## The lattice parameter a of PtS (P4_2/mmc) as a function of pressure

We search for the pressure that brings the lattice parameter a of PtS (P4_2/mmc) to 3.43 Å, with a tolerance of 0.01 Å. Each run uses PET-MAD-S 1.6 in UPET. The choice of settings is limited to 0, 4, 8 and 16 GPa.

The search begins at 8 GPa, with a result of 3.37 Å. The value so far is too low. Since pressure usually shortens the lattice parameters, the next run uses 4 GPa. It gives 3.43 Å. This meets the target of 3.43 Å within the tolerance, and the search stops.